Finding the biaxial strain in the (0001) plane that gives AlBiO3 (R3c) a chosen density

We look for the biaxial strain in the (0001) plane at which the density of AlBiO3 (R3c) reaches 8.43 g/cm³, within 0.03 g/cm³, using PBEsol in GPAW. Only the settings -2, -1, 0, +1 and +2 % are available for runs.

A first run at 0 % returns 8.51 g/cm³. So far the result is too high. Given that stretching a crystal usually lowers its density, +2 % is the natural next step, and it gives 8.24 g/cm³. Linearly, the last two runs point to about +0.6 %. Running at +1 %, the nearest available, yields 8.37 g/cm³. Among the available settings, none meets 8.43 g/cm³ within the tolerance. The two neighbours 0 % and +1 % enclose it, with +1 % closest at 8.37 g/cm³. Linear interpolation between their results gives about +0.6 %.